We search 16 films with (100) faces for a crystal whose ionisation energy is 7.47 eV to within 0.20 eV. Each candidate is calculated separately with PBEsol, using SIESTA 5.4.2.

From earlier calculations we already know the mean nearest-neighbour distance of every candidate, as the following table shows.

\begin{tabular}{lrrr}
\hline
candidate & crystal structure & film & mean nearest-neighbour distance (Å) \\
\hline
Hf3Sn2O10(100) & – & 9 Å, Sn at the surface & 2.09 \\
MgZnF4(100) & P-42\_1m & 7.1 Å & 1.97 \\
TiSiO4(100) & Cmmm & 12.6 Å & 1.79 \\
ZrO2(100) & P4\_2/mnm & 9.8 Å & 2.01 \\
YClO(100) & P4/nmm & 9.8 Å & 2.41 \\
CsCuO(100) & Cmcm & 11.8 Å & 2.18 \\
ZrHfO4(100) & I-4m2 & 4.0 Å & 1.99 \\
Mg5Te2S3(100) & I-4m2 & 6.4 Å & 2.53 \\
SnPbSe2(100) & P4/nmm & 8.7 Å & 2.84 \\
K2Na3Cl5(100) & I4/mmm & 8.4 Å & 2.82 \\
Zr2Hf3O10(100) & – & 9 Å, Zr at the surface & 2.06 \\
LiLaBi2(100) & P4/nmm & 4.5 Å & 2.98 \\
HfO2(100) & – & 9 Å, Hf at the surface & 2.05 \\
SiO2(100) & rutile & 6.4 Å & 1.74 \\
In2BAsP2(100) & I-4m2 & 3.8 Å & 2.24 \\
Si2SO3(100) & – & 8 Å, S at the surface & 1.83 \\
\hline
\end{tabular}

The choice is guided by earlier results for films with (100) faces, in which a larger mean nearest-neighbour distance mostly goes with a lower ionisation energy.

The first candidate is YClO(100), and its ionisation energy comes out as 5.71 eV.

The result is too low. Going to a smaller mean nearest-neighbour distance leads us to HfO2(100) (mean nearest-neighbour distance 2.05 Å), with a result of 4.99 eV.

HfO2(100) does not follow the rule of thumb, since its result lies further from the target. So the mean nearest-neighbour distance is not all that counts, and the search continues. Since the result is below the target, the next candidate should have a smaller mean nearest-neighbour distance. We choose SiO2(100) (1.74 Å), which gives 8.69 eV.

From a straight line through the two most recent results, the target corresponds to a mean nearest-neighbour distance of about 1.84 Å. The closest remaining crystal is Si2SO3(100) (1.83 Å), with a result of 4.18 eV.

A linear estimate from the last two results places the target near a mean nearest-neighbour distance of 1.76 Å. The nearest remaining candidate is TiSiO4(100) (1.79 Å), which yields 7.62 eV.

This crystal therefore meets the target of 7.47 eV, and the search is complete.